At which biaxial strain in the (001) plane does the density of Sn8Pb2Te5Se5 (Cm) reach 6.47 g/cm³, within 0.01 g/cm³? Calculations with r2SCAN in VASP are used to answer this question. Calculations are available only at the following settings: -2.4, -1.6, -0.8 and 0 %.

An initial run is made at 0 %, and it gives 6.41 g/cm³.

It is well established that stretching a crystal usually lowers its density. As the current result was too low, the setting -1.6 % was the sensible next choice, and it returned 6.52 g/cm³.

The two latest results, joined by a straight line, suggest about -0.87 %. At -0.8 %, the closest available value, the calculation gives 6.47 g/cm³.

This meets the target within the tolerance, and three runs were needed in all.